The question is which of 10 crystals that contain tin has a Debye temperature of 338.87 K, within 8.00 K. The Debye temperature is calculated with PET-OMAD-S in UPET, one candidate at a time. The table below lists the mean nearest-neighbour distance of every candidate, taken from earlier calculations.

| candidate | mean nearest-neighbour distance (Å) |
|---|---|
| Mg2GeSnP4 (I-4) | 2.406 |
| Pd6SnPb (Fm-3m) | 2.832 |
| Cd2SnPb2S5 (R3m) | 2.809 |
| LiMgSn (half-Heusler) | 2.755 |
| Sn3N4 (P31c) | 2.030 |
| TiW2SnS8 (C2/m) | 2.415 |
| HfSn3O8 (Immm) | 2.068 |
| LaSn2Pb (P4/mmm) | 3.381 |
| Si2GeSn (P4/mmm) | 2.696 |
| MgAu2SnSe4 (C2/m) | 2.629 |

The choice is guided by earlier results for crystals that contain tin: in these, a larger mean nearest-neighbour distance mostly comes with a lower Debye temperature. The first candidate is Cd2SnPb2S5, with a Debye temperature of 229.27 K. A value that is too low calls for a smaller mean nearest-neighbour distance, so Mg2GeSnP4, whose mean nearest-neighbour distance is 2.406 Å, is calculated next, giving 334.93 K. This is the crystal that matches 338.87 K, found after two runs.